Among 15 silicon vacancies in crystals that contain carbon, I searched for one with a defect formation energy of 2.0 eV, within 0.3 eV. The calculations used PBEsol in the unnamed plane-wave code, one candidate per run.

Earlier calculations give the outward shift of the neighbours of each candidate. Here they are:

| candidate | crystal structure | defect | mean outward shift of neighbours (Å) |
|---|---|---|---|
| SiC | P6_3mc | Si vacancy (site 1 of 3), cell of 47 atoms | 0.26 |
| Si5C | I-4m2 | Si vacancy (site 2 of 3), cell of 53 atoms | -0.34 |
| Zr2SiC | Pmc2_1 | Si vacancy, cell of 31 atoms | 0.11 |
| Si4C | C2/m | Si vacancy (site 2 of 4), cell of 29 atoms | -0.39 |
| TaSi3C4 | Cm | Si vacancy (site 1 of 3), cell of 23 atoms | 0.16 |
| Si3SnC4 | P3m1 | Si vacancy (site 2 of 3), −1.5% biaxial strain in the (0001) plane, cell of 31 atoms | 0.19 |
| Si14SnC | P-42m | Si vacancy (site 2 of 5), cell of 31 atoms | -0.09 |
| Si3C | Pm | Si vacancy (site 2 of 9), cell of 23 atoms | -0.50 |
| HfSiC2 | R3m | Si vacancy, cell of 27 atoms | 0.45 |
| Nb10Si6C | P-31m | Si vacancy, cell of 33 atoms | -0.02 |
| TaSi2C3 | P3m1 | Si vacancy (site 2 of 4), cell of 47 atoms | 0.31 |
| MoSiC2 | P3m1 | Si vacancy (site 1 of 2), cell of 31 atoms | 0.18 |
| TiWSi3C5 | P3m1 | Si vacancy (site 3 of 3), cell of 39 atoms | 0.19 |
| Si7C | C2/m | Si vacancy (site 1 of 7), cell of 31 atoms | 0.08 |
| Si4Ge3Sn4C5 | Pm | Si vacancy (site 2 of 4), cell of 31 atoms | 0.08 |

Earlier results tell us something about silicon vacancies in crystals that contain carbon. When the outward shift of the neighbours is larger, the defect formation energy is mostly higher too. I relied on that.

The Si vacancy in Zr2SiC came first. Its defect formation energy is 1.6 eV. The value is too low. Next came the Si vacancy in TaSi3C4, with a larger outward shift of the neighbours of 0.16 Å. That gives 2.1 eV. This is the one. The search among the crystals stops here.